# Finding the biaxial strain in the (100) plane at which Cu3PSe4 (Pmn2_1) reaches a target in-plane stress

The question here is at which biaxial strain in the (100) plane the in-plane stress of Cu3PSe4 (Pmn2_1) reaches 0.620 GPa, within 0.100 GPa. Calculations with r2SCAN in VASP are used to answer it. Within this work, runs are possible at -1, -0.5, +0.5 and +1 % and at no other settings.

The first run, at -0.5 %, gives -0.678 GPa. It is known that more stretching needs more tensile stress. With the present value too low, the next run therefore uses +1 %, which yields 1.311 GPa. According to a linear estimate from the last two runs, the target lies near +0.48 %. The closest available setting, +0.5 %, gives 0.650 GPa. With this value inside the tolerance, the search is complete after three runs.